# Screening crystals that contain oxygen by band gap

Among 15 crystals that contain oxygen, we look for one with a band gap of 1.361 eV, within 0.200 eV. We calculate candidates one by one with PBEsol in GPAW 26.7.0. Earlier calculations give the formation energy of each candidate:

```
candidate             formation energy (eV/atom)
ZrHfTi2O8 (Cmm2)                           -3.27
NbGe3O8 (P-4m2)                            -1.75
BaSrZrSnO6 (F-43m)                         -2.85
Ta2NbSbO10 (Pmm2)                          -2.38
CuO (P4_2/mmc)                             -0.58
In3IO4 (P4/mmm)                            -1.20
Na5In3O4 (I4/mmm)                          -0.92
La8Se3S5O4 (P1)                            -2.66
SrSn2PbO6 (P4/mmm)                         -1.86
HfGeO4 (I4_1/amd)                          -2.62
BaSrNb2O6 (P4/mmm)                         -2.95
CaZnO2 (P-4m2)                             -2.10
Ca3LaTaAl3O12 (Amm2)                       -3.03
SrCaHf2O6 (Fm-3m)                          -3.30
BaSr2Zr3O9 (P4/mmm)                        -3.35
```

Earlier results on crystals that contain oxygen point to a trend: where the formation energy is higher, the band gap is mostly smaller. This trend guides the choice.

First we calculate SrCaHf2O6, which gives a band gap of 3.657 eV. Since the value lies above the target, we move to a higher formation energy and take SrSn2PbO6, at -1.86 eV/atom. It yields 1.404 eV. The result lies within the tolerance of the target, which makes this the crystal we seek.